Searching crystals that contain zinc for a target formation energy

This search asks which of 17 crystals that contain zinc has a formation energy of -1.041 eV/atom to within 0.050 eV/atom. Candidates are calculated one by one with r2SCAN, using GPAW. Below, each candidate is shown with its mean atomic mass, which is known beforehand.

| candidate | structure | mean atomic mass (u) |
|---|---|---|
| Mg3Zn3Se4O2 | R32 | 51.41 |
| ZnGeO3 | Pnma | 37.20 |
| ZnCd2Br4F2 | P4/mmm | 71.98 |
| Mg3Zn2Cd3Te8 | Pm | 97.61 |
| Na6ZnSe3S | P6_3mc | 42.94 |
| TaZn2SbAs4 | Pmm2 | 91.64 |
| Zn4TeSeS2 | Pm | 66.53 |
| Ba2ZnWS6 | Fm-3m | 71.62 |
| ZnSnO3 | R-3 | 46.42 |
| Zn3SeS2 | Cm | 56.54 |
| Zn2CdHgS4 | Cm | 71.50 |
| Li6ZnS4 | P6_3mc | 21.39 |
| Li2ZnSnS4 | I-4 | 40.78 |
| Mg3Zn5Te8 | Pm | 88.79 |
| ZnInAsTe | R3m | 95.68 |
| Ba2ZnGeO5 | Pmm2 | 54.74 |
| Zn2BeSe2S | P3m1 | 54.96 |

Earlier work on crystals that contain zinc shows that their formation energies mostly grow with their mean atomic masses, so the mean atomic mass of a candidate is a fair guide to its formation energy.

For Zn3SeS2, the first candidate, the formation energy is -0.945 eV/atom. This is too high, so we go to a crystal with a lower mean atomic mass: Mg3Zn3Se4O2, whose mean atomic mass is 51.41 u. It gives -1.085 eV/atom. This is the crystal we were after, which ends the search after two runs.